This search finds the biaxial strain in the (100) plane for which the strain normal to the plane of TiSi2O6 (C2) equals 0.5 % within 0.1 %. Calculations: rigid-ion Morse, LAMMPS 22 Jul 2025. The available settings are -1, -0.5, +0.5 and +1 %. No other settings can be run.

We start at +1 %. The result is −0.3 %. So far the result is too low. We know that a crystal that is stretched in a plane usually gets thinner across it. This points to +0.5 %, which gives −0.2 %. Right direction, but too short. We continue to −0.5 % and get 0.2 %. A linear estimate from the last two runs points to about −1.25 %. We run the nearest setting, −1 %, and get 0.5 %. This lies within the tolerance of the target. The search took four runs.

The following table gives every run in sequence.

```
strain (%)  normal strain (%)
1                        −0.3
0.5                      −0.2
−0.5                      0.2
−1                        0.5
```